# Identifying, among crystals of space group C222, a crystal with the required effective electron mass

To identify, among 9 crystals of space group C222, a crystal with an effective electron mass of 0.46 mₑ to within 0.01 mₑ, PBEsol calculations in VASP are carried out for one candidate after another. Earlier calculations give the band gap of each candidate, as listed in the table below.

| candidate | band gap (eV) |
|---|---|
| Y3AlGa2In2N8 | 0.85 |
| Sn2CO6 | 1.70 |
| Y3AlGa4N8 | 1.77 |
| Si2CO6 | 5.87 |
| Ge2CO6 | 3.45 |
| ZrHfSi2Se8 | 0.56 |
| ZrHfSn2O8 | 3.21 |
| ZrSi4GeO12 | 4.60 |
| Al2Ga4P3N3 | 0.92 |

The choice is guided by earlier results for crystals of space group C222, in which the effective electron mass is mostly larger where the band gap is larger.

1. Starting with ZrSi4GeO12, one obtains an effective electron mass of 0.67 mₑ.
2. To lower the result, a candidate with a smaller band gap is needed, and Y3AlGa4N8 (1.77 eV) is calculated next, giving 0.24 mₑ.
3. Of the candidates not yet calculated, ZrHfSn2O8, with a band gap of 3.21 eV, lies nearest to the linear estimate of 3.22 eV. It gives 0.46 mₑ.

The result agrees with the target of 0.46 mₑ to within the tolerance, so this crystal is the one required.